The search determines the pressure at which the lattice parameter a of Te (P3_121) reaches 4.08 Å to within 0.03 Å, using vdW-DF-C09 calculations in SIESTA 5.4.2. Results are available solely for 0, 1.5, 3, 4.5 and 6 GPa.

At 0 GPa the result is 4.30 Å. It is known that pressure usually shortens the lattice parameters. As the value obtained so far is too high, 1.5 GPa is chosen next and yields 4.23 Å. By a straight line through the two latest runs, the target lies at about 4.7 GPa, so 4.5 GPa is next, giving 4.14 Å. A straight line through the last two runs reaches the target at about 6.5 GPa, and the nearest available setting, 6 GPa, gives 3.98 Å. Neither 4.5 GPa nor 6 GPa, adjacent among the available settings, gives a result within the tolerance of the target value, although the target of 4.08 Å lies between them. The best available is 4.5 GPa, at 4.14 Å. The straight line joining the two results meets the target at about 5.1 GPa.